The task is to find the biaxial strain in the (001) plane that puts the band gap of Li2AlGaO4 (C2/m) at 6.23 eV, with a tolerance of 0.01 eV. We calculate with HSE06@PBE, using GPAW 26.7.0. The crystal structures were relaxed beforehand with PBE, a different method from the one used here. The available settings are 0, +1, +2 and +3 %. There are no runs at any other setting.

The first calculation, at 0 %, yields 6.30 eV.

Too high at an extreme setting means the search can only move one way. The next run uses +2 % and returns 6.14 eV.

A linear estimate from the last two runs gives about +0.9 %. The closest available setting is +1 %, and it gives 6.22 eV.

6.22 eV at +1 %: on target. In total, three runs.